For TiTaC2 (P4/mmm), find the pressure at which the lattice parameter a comes to 3.076 Å within 0.002 Å. Each run is a calculation with MACE-MPA-0 in MACE 0.3.16. Results can be obtained for 0, 5, 10 and 15 GPa, and for no other settings.

Run one is made at 0 GPa and gives 3.119 Å.

Next step: 10 GPa, chosen because the value is too high and pressure usually shortens the lattice parameters. This run gives 3.089 Å.

Drawing a straight line through the last two results puts the target at about 14.3 GPa, so 15 GPa is run next and gives 3.075 Å.

That result is close enough to the target of 3.076 Å, and the search stops after three runs.

All runs described above are listed below in the order in which they were made.

```
pressure (GPa)  a (Å)
0               3.119
10              3.089
15              3.075
```